It is to be determined at which share of Te replaced by S a volume per atom of 26.1 Å³ ± 0.4 Å³ is obtained for ZnTe (zinc blende). Stillinger-Weber calculations are run in LAMMPS 22 Jul 2025 for this. Only the settings 0, 25, 50, 75 and 100 % can be used for the runs.

A starting run at 0 % yields 28.4 Å³. Too high a value was returned by the first run, made at an extreme setting. This left settings on a single side, of which 25 % was taken next. It gave 26.1 Å³. The target of 26.1 Å³ is reached within the tolerance. No further settings were tried.